For Ba2TiSnO6 (Fm-3m), the goal is a minimum direct gap of 5.28 eV within 0.02 eV, and PBE0 calculations in VASP are used to find the biaxial strain in the (001) plane that achieves it. All structures had previously been relaxed with PBEsol, a different method from the one used for the properties. Runs were possible at -0.8, 0, +0.8 and +1.6 % and at no other settings, which limits the question to these points.

A first calculation at +1.6 % gives 5.18 eV. With the first run at a limit of the range and its value too low, the search could move in one direction only. It turned next to 0 %, and the result was 5.40 eV.

Following a linear estimate of about +0.87 % from the last two runs, we take the closest available setting, +0.8 %, which gives 5.29 eV. The result falls within the tolerance, which ends the search after three runs.